GaIn3O6 (R3): the share of In replaced by Sc required for a given volume per atom

The question was at which share of In replaced by Sc the volume per atom of GaIn3O6 (R3) reaches 12.4 Å³, within 0.1 Å³. It was answered by calculations with optB88-vdW in SIESTA 5.4.2. The answer has to be looked for among 0, 33.3, 66.7 and 100 %, since runs are possible at these settings only.

First, a run at 33.3 % was made, giving 12.1 Å³. Too low a value was obtained, and one run does not show which way to go. A second run at 66.7 % gave 11.8 Å³.

The direction was wrong, so the search turned to the other side, to 0 %, which gave 12.4 Å³. This lies within the tolerance, and the search was stopped after three runs.